Which of 10 crystals that contain selenium has an effective electron mass of 0.519 mₑ, within 0.020 mₑ? To find out, the effective electron mass is calculated with optB88-vdW in SIESTA for one candidate at a time. The geometries entering these calculations come from an earlier relaxation with PBE+D3(BJ). As a starting point, earlier calculations supply the minimum direct gap of each candidate, summarised below.

```
candidate  structure  minimum direct gap (eV)
AlGaSeS         P3m1                     1.70
In3Se2S           Cm                     0.44
GaInSeS        P-6m2                     0.55
Ga4TeSeS2       P3m1                     0.30
W3MoSe2S6         Cm                     1.45
Al4TeSeS2       P3m1                     1.37
MoSeS          P-6m2                     1.00
GaInSe2       P6_3mc                     0.37
Hf2SeS3         P3m1                     1.36
WSeS           P-3m1                     1.75
```

Among crystals that contain selenium, a larger minimum direct gap mostly goes with a larger effective electron mass, as earlier results show. This tells us which candidates to try first. We begin with Al4TeSeS2, whose effective electron mass comes out at 0.579 mₑ. Since the value is too high, we choose Hf2SeS3, which has a smaller minimum direct gap of 1.36 eV. The calculation yields 0.538 mₑ. This value lies within the tolerance of the target, so this crystal is the one we were looking for.